For LiCoO2 (P6_3mc), the density should come to 5.01 g/cm³, within 0.02 g/cm³. Calculations with PBEsol in the unnamed plane-wave code determine the pressure needed. Calculations are available only at the following settings: -2, -1, 0, 0.3, 0.7, 1.5, 3, 5, 7.5 and 10 GPa.

Starting at 0 GPa, the run gives 5.09 g/cm³. So far the result is too high. It is known that pressure raises the density. The search therefore continues with -2 GPa and obtains 5.02 g/cm³. The search is complete, since the result now meets the target of 5.01 g/cm³ within the tolerance. It used two runs.